### Which of the crystals of space group R3c has the wanted effective electron mass

The task is to find, among 9 crystals of space group R3c, one with an effective electron mass of 0.387 mₑ within 0.020 mₑ. Each candidate is calculated in turn with LDA in CP2K. The crystal structures were relaxed beforehand with another method, PBEsol.

From earlier calculations, the candidates have the band gaps shown in the table.

| candidate | band gap (eV) |
|---|---|
| ScGaO3 | 3.8 |
| AlGaO3 | 3.8 |
| ScBiO3 | 3.0 |
| AlBiO3 | 2.6 |
| AlInO3 | 2.4 |
| ScAlO3 | 4.6 |
| Ag3AsS3 | 0.8 |
| GaInO3 | 1.6 |
| ScInO3 | 2.8 |

Among crystals of space group R3c, a larger band gap has mostly gone with a larger effective electron mass in earlier results, so the search uses this as a guide.

1. First comes AlInO3. Its effective electron mass is 0.286 mₑ.
2. Too low. Next is AlBiO3, chosen for its larger band gap of 2.6 eV, and it gives 0.393 mₑ.

Here the crystal meets the target of 0.387 mₑ, and no further candidates need checking.